A maximum zone-centre phonon frequency without LO shift of 770.10 cm⁻¹, within 20.00 cm⁻¹, is wanted from one of 11 crystals of space group I-4m2. Calculations with SevenNet-0 in SevenNet test the candidates one after another. We already know the mean nearest-neighbour distances from earlier calculations. They are:

| candidate | mean nearest-neighbour distance (Å) |
|---|---|
| Cd3Se2S | 2.64 |
| Cd5TeSe2S2 | 2.65 |
| Zn3Se2S | 2.43 |
| Ga5SbP4 | 2.41 |
| Al3As2P | 2.43 |
| ZrVRuSi2 | 2.48 |
| HfSiO4 | 1.85 |
| In2BAs2P | 2.34 |
| Si4Ge5Pb | 2.47 |
| Hg3Se2S | 2.66 |
| AlIn6As7 | 2.64 |

Earlier results on crystals of space group I-4m2 show mean nearest-neighbour distance and maximum zone-centre phonon frequency without LO shift moving in opposite directions in most cases. So a larger mean nearest-neighbour distance points to a lower maximum zone-centre phonon frequency without LO shift.

1. Starting with AlIn6As7, we obtain 309.38 cm⁻¹.
2. The result falls short of the target, so a smaller mean nearest-neighbour distance is needed. HfSiO4 has 1.85 Å and gives 757.45 cm⁻¹.

So this crystal is the one. The search took two runs.